## Finding the biaxial strain in the (0001) plane at which V2CO (R-3m) reaches a target mean nearest-neighbour distance

The mean nearest-neighbour distance of V2CO (R-3m) depends on the biaxial strain in the (0001) plane. Using PBE in CP2K, we search for the setting that brings it to 2.0748 Å, within 0.0010 Å. Runs are available at -1, 0, +1 and +2 % and at no other settings.

The run at +1 % serves as a starting point and gives 2.0662 Å. The value obtained so far is too low. Since stretching a crystal usually moves its atoms apart, the next run uses +2 %, which gives 2.0753 Å. This agrees with the target of 2.0748 Å within the tolerance, which concludes the search after two runs. If one interpolates between the runs, the value 2.0748 Å itself corresponds to a setting of about +1.95 %.